## Finding the biaxial strain in the (0001) plane that gives Co9Mo (P-6m2) a target volume per atom

I searched for the biaxial strain in the (0001) plane that gives Co9Mo (P-6m2) a volume per atom of 11.705 Å³, accepting a deviation of 0.030 Å³. All runs used SevenNet-0 with SevenNet. It should be said that the calculations are restricted to -1.6, -0.8, 0, +0.8 and +1.6 %.

At 0 %, the calculation gives 11.572 Å³. Because stretching a crystal usually gives it more volume, and the current value is too low, the appropriate next step is +0.8 %. The run there gives 11.723 Å³. With the result inside the tolerance, the search stops at this point. If one interpolates between the runs, a value of exactly 11.705 Å³ corresponds to about +0.705 %.